**Exercise: matching an elastic constant C11 within a set of crystals that contain carbon**

The task is to find, among 10 crystals that contain carbon, a crystal whose elastic constant C11 is 456 GPa within 10 GPa. Each candidate is computed in turn with PET-OMAD-S in UPET 0.3.1. From earlier calculations we already have the formation energy for every candidate:

```
candidate         formation energy (eV/atom)
Mo2Si5C7 (R3m)                          0.00
Si3Sn2C5 (R3m)                          0.30
NbC (rock salt)                        −0.63
Si3GeSnC3 (R3m)                         0.34
NbVC2 (P4/mmm)                         −0.50
SrP2C (R-3m)                           −0.01
V2SiC (R-3m)                           −0.57
MoSiC2 (P-4m2)                          0.25
Ta5C6 (P6_3/mcm)                       −0.22
NbSi4C5 (P3m1)                         −0.09
```

Earlier results for crystals that contain carbon show that those with a higher formation energy mostly have a lower elastic constant C11. This guides the choice of the next candidate.

To start, we take Si3Sn2C5, which gives 340 GPa. To bring the value up, the next candidate has a lower formation energy: SrP2C (−0.01 eV/atom). It returns 30 GPa. Here the rule of thumb fails: SrP2C lies further from the target, so more than formation energy matters. The search proceeds. As the value falls short of the target, the next candidate should have a lower formation energy. This is NbC, at −0.63 eV/atom, which gives 535 GPa. The last two results, joined by a straight line, point to a formation energy of about −0.53 eV/atom. Nearest among those left is NbVC2 (−0.50 eV/atom), which yields 485 GPa. To bring the value down, Ta5C6 is calculated (formation energy −0.22 eV/atom, higher): 455 GPa. That result matches the target of 456 GPa, and the search stops after five runs.